The goal here is to find the strain along [001] under uniaxial stress at which Li3CuB4C4 (P2/m) has a volume per atom of 8.06 Å³, within 0.01 Å³. We answer this with PET-OMat-S, using UPET. The runs can only be made at the following settings: -1.5, 0, +1.5 and +3 %.

The search begins with a run at 0 %, which gives 7.97 Å³. At this point the value is too low. It is known that stretching a crystal usually gives it more volume, so the search moves to +1.5 %. The result there is 8.06 Å³. That is close enough to 8.06 Å³, and no further runs are needed.